For ZrIr3 (Cu3Au type), the biaxial strain in the (001) plane is sought at which the volume per atom comes to 15.81 Å³, with a tolerance of 0.01 Å³. Each run is a PBE calculation in VASP. Calculations are available only at -0.5, 0, +0.5 and +1 %.

The first run, at 0 %, gives 15.73 Å³. It is known that stretching a crystal usually gives it more volume. Given a result that is too low, the search continued with +0.5 %, which gave 15.81 Å³. The result is close enough to 15.81 Å³ to lie within the tolerance, so the search stops here.